Using r2SCAN in VASP, candidates from 14 crystals of four elements are calculated in turn to find a mean nearest-neighbour distance of 1.961 Å, within 0.020 Å. Candidates with their known mean atomic mass:

| candidate | mean atomic mass (u) |
|---|---|
| TaNb2CN2 (P-6m2) | 67.8 |
| KAgSnF6 (F-43m) | 42.2 |
| HfTlIrRu (F-43m) | 169.0 |
| MgCd3Cu2O6 (P3m1) | 48.7 |
| ScZnAlO4 (Imma) | 28.8 |
| InB4Sb4P (I-4) | 67.6 |
| PtWMoSi3 (Amm2) | 93.2 |
| Cs2NiBrCl5 (I4mm) | 64.6 |
| RbKZrF6 (P-3m1) | 36.6 |
| In2CoAg3O6 (C2/m) | 59.0 |
| ScTaGe2O6 (Fm-3m) | 46.7 |
| ZrNb2MoN4 (P3m1) | 53.6 |
| ZrHf2Pb3O9 (Cm) | 80.9 |
| CrGe2SeS2 (Immm) | 56.7 |

For crystals of four elements, earlier calculations found a larger mean nearest-neighbour distance mostly where the mean atomic mass is higher. The next candidate is picked on that basis.

Starting with ZrNb2MoN4: 2.217 Å.

That is too high, so the next candidate should have a lower mean atomic mass: ScZnAlO4, with 28.8 u, which gives 1.957 Å.

Close enough to 1.961 Å, so this crystal is the one looked for.